We want the pressure at which YRh (CsCl type) has a volume per atom of 19.0 Å³, give or take 0.1 Å³. The runs below use PBE in ABINIT 10.8.3. The settings available are 0, 2, 4 and 8 GPa. No other values can be run.

The first run, at 2 GPa, gives 19.9 Å³. At this point the result is too high. The physics helps here: pressure lowers the volume per atom. So 4 GPa is the sensible next step, and it returns 19.6 Å³. Fitting a straight line to the last two runs suggests 8.0 GPa. The closest setting on offer is 8 GPa, and the result is 19.0 Å³. That meets the target within the tolerance, and the search ends here.

Here is the full list of runs, in the order I ran them:

```
pressure (GPa)  volume per atom (Å³)
2                               19.9
4                               19.6
8                               19.0
```